We want to know at what strain along [0001] under uniaxial stress the uniaxial stress of MoSe2 (R3m) comes to 0.554 GPa, give or take 0.070 GPa. To find out, we run HSE06+D3 in VASP 6.6.1. The settings we are able to run are -2, -1, +1 and +2 %, and no others.

The first run, at -1 %, gives -0.377 GPa. It helps to remember that more stretching needs more tensile stress. Our value is too low, so +1 % is the next setting on the right side, and it gives 0.276 GPa. A linear estimate from the last two runs points to about +1.9 %. We take +2 %, the closest available setting, and get 0.522 GPa. That is close enough to 0.554 GPa, and the search ends after three runs.